## Finding the strain along [100] under uniaxial stress that gives Ga2InP3 (I-4m2) a chosen band gap

We want the strain along [100] under uniaxial stress at which Ga2InP3 (I-4m2) has a band gap of 0.712 eV, within 0.006 eV. To find it, runs are made with rev-vdW-DF2 in CP2K. The choice of settings is limited to -3.6, -2.4, -1.2 and 0 %, and no further values can be calculated.

A first calculation at -2.4 % yields 0.776 eV. That is too high, and one run does not show which way to go, so a second run is made at -1.2 %. It gives 0.816 eV. From the last two runs, a linear estimate places the target near -4.3 %. The run at -3.6 %, the nearest available, yields 0.716 eV. That is close enough to the target to count, and the search ends here.